## Finding the thickness of a film with (001) faces that gives NaBF4 (Cmcm) the electron affinity we want

This example shows how to search for the thickness of a film with (001) faces that brings the electron affinity of NaBF4 (Cmcm) to 0.919 eV, within 0.009 eV. Each run is an r2SCAN calculation in GPAW 26.7.0. Each calculation has to use one of the settings listed here: 3.5, 6.9, 10.4 and 13.8 Å.

Starting at 13.8 Å, we obtain 0.863 eV.

Because the first run was already at an extreme setting and came out too low, only settings in the other direction remain. We therefore move to 6.9 Å, which gives 0.922 eV. This is within the tolerance, so the search ends here.